Search over biaxial strain in the (0001) plane for a target strain normal to the plane in MoSeS (P-3m1)

Using r2SCAN+D3(BJ) in VASP 6.6.1, we searched for the biaxial strain in the (0001) plane that brings the strain normal to the plane of MoSeS (P-3m1) to -0.61 %, with a tolerance of 0.07 %. The set of settings we were able to run comprises -1.6, -0.8, +0.8 and +1.6 % and nothing else.

A first run at -0.8 % yielded 0.35 %. Since a crystal that is stretched in a plane usually gets thinner across it, and the value found so far was too high, the search shifted to +0.8 %, where the result was -0.32 %. From a linear estimate based on the last two runs we expected the target at about +1.49 %, so we ran at +1.6 %, the closest setting available, and obtained -0.63 %. Since this is within the tolerance, the search was complete.